**Locating a target density among crystals of space group P-43m that contain arsenic**

This search covers 10 crystals of space group P-43m that contain arsenic, and the aim is a density of 5.23 g/cm³ within 0.08 g/cm³. Candidates are calculated one by one with MACE-MPA-0 in MACE 0.3.16.

The table below lists the mean atomic mass, already known, for each candidate.

```
candidate  mean atomic mass (u)
In4Sb3As                 112.44
Al4As3P                   45.46
B4AsN3                    20.02
Ga3InAs4                  77.96
Al4Sb3As                  68.52
Ga4AsN3                   49.48
Ga4SbAs3                  78.18
B4As3P                    37.37
Al4AsP3                   34.47
Ga4Sb3As                  89.89
```

In earlier results for crystals of space group P-43m that contain arsenic, the density is mostly higher where the mean atomic mass is higher. This is used to choose the next candidate.

The first candidate is Al4As3P, with a density of 3.33 g/cm³.

The value lies below the target, so the search turns to a higher mean atomic mass and takes Ga4Sb3As, at 89.89 u. This gives 5.28 g/cm³.

Here the search stops, since this crystal meets the target within the tolerance.